Target: mean nearest-neighbour distance = 2.054 Å ± 0.020 Å. Candidates: 12 crystals of four elements. Method: r2SCAN in the unnamed plane-wave code, one candidate per run.

Values of mean atomic mass, already known for all candidates, are as follows.

| candidate | mean atomic mass (u) |
|---|---|
| ZrAsPS6 (Pm) | 43.3 |
| Sr2HfSnO6 (Fm-3m) | 56.8 |
| BaCaHf2O6 (Fm-3m) | 63.0 |
| In6SbAs2P3 (P31m) | 87.8 |
| PtIr7SiGe7 (Cm) | 129.8 |
| ZrTiZn2O6 (R3) | 36.6 |
| NbAlCuRh (P4mm) | 71.6 |
| MgBePb2As4 (I-4) | 93.4 |
| ZnHg3Te2Se2 (Cm) | 135.0 |
| Zr2Ge2TeO (P4mm) | 78.6 |
| CsLiCoF4 (P4/mmm) | 39.3 |
| AlGaInP3 (P6_3mc) | 50.7 |

In earlier results for crystals of four elements, the mean nearest-neighbour distance mostly rises with the mean atomic mass: a higher mean atomic mass goes with a larger mean nearest-neighbour distance. The candidates are chosen accordingly. Run 1: AlGaInP3, 2.396 Å. The result exceeds the target. The next candidate has a lower mean atomic mass: ZrTiZn2O6 (36.6 u), giving 1.956 Å. A linear estimate gives about 39.7 u for the mean atomic mass required. Among the candidates not yet calculated, CsLiCoF4 is closest at 39.3 u. Its result is 2.159 Å. Outcome after three runs: no match. Expected range of mean atomic mass, from the results and the search rule: 36.6 u to 39.3 u. Untried candidates in this range: none. Closest result: ZrTiZn2O6, at 1.956 Å.